Matching a wanted mean nearest-neighbour distance within a set of crystals of four elements

The question was which of 11 crystals of four elements had a mean nearest-neighbour distance of 1.90 Å, within 0.03 Å. The mean nearest-neighbour distance was calculated with PBEsol in the unnamed code, one candidate at a time.

For every candidate, the mean atomic mass had been known beforehand. The values are given below.

```
candidate,structure,mean atomic mass (u)
Zn2SnTe2Se,Cm,97.3
Si3GePb2C6,P31m,53.6
KErZnH6,P3m1,30.9
InCu2Au2Sn3,P3m1,124.0
HfCoNiSi2,C2/m,70.5
Be4CdSe2S3,R3m,40.3
Hf2TiTaSi8,Pm,67.5
Na3Y3Se5S,Cm,63.6
In2Co3Ag3Bi2,Pmm2,114.8
Al4GaSbAs4,R3m,59.9
KEuCu5Pd5,Cmm2,86.7
```

Earlier results for crystals of four elements had shown that those with a higher mean atomic mass mostly had a larger mean nearest-neighbour distance, and this guided the choice.

1. The first candidate was Hf2TiTaSi8, whose mean nearest-neighbour distance came out at 2.52 Å.
2. This was too high, so a crystal with a lower mean atomic mass was taken next: Be4CdSe2S3, whose mean atomic mass was 40.3 u. It gave 2.15 Å.
3. Too high a value led to KErZnH6, whose mean atomic mass of 30.9 u was lower. The calculation gave 1.91 Å.

This crystal matched the target, and the search was complete after three runs.